Among 14 crystals that contain aluminium, one with a bulk modulus of 48.2 GPa, within 5.0 GPa, is sought. Calculations with PET-MAD-S 1.6+D3(BJ) in UPET are run one candidate at a time. Earlier calculations report the mean nearest-neighbour distance for all candidates. The values are collected in the following table.

```
candidate,mean nearest-neighbour distance (Å)
AlGa3Bi2As2 (Cm),2.5249
Al6Sb3AsP2 (Cm),2.4601
Y5AlP6 (P-6m2),2.6914
AlPSe2S2 (P-4),2.1486
AlGa2N3 (P3m1),1.9117
Al5InAs2P4 (Cm),2.3926
AlGa2In3N6 (Cm),1.9885
AlGaIn2Sb4 (I-42m),2.7021
Al4GaP5 (Imm2),2.3568
AlGa3In2AsP5 (P1),2.3935
Al3Ga3Sb3As2P (P31m),2.4663
AlGaSe3 (Cm),2.4216
AlGa4P5 (R3m),2.3485
AlGa4Sb3AsP (P1),2.4887
```

Earlier results for crystals that contain aluminium show a trend. Those with a larger mean nearest-neighbour distance mostly have a lower bulk modulus. We use this to guide the choice. We start with AlGa2N3, which gives 197.6 GPa. Too high. A crystal with a larger mean nearest-neighbour distance is next. Y5AlP6 has 2.6914 Å and gives 69.0 GPa. Since the value is too high, we move to a larger mean nearest-neighbour distance. The candidate is AlGaIn2Sb4 (2.7021 Å), which gives 46.8 GPa. The value fits the target within the tolerance. The search ends after three runs.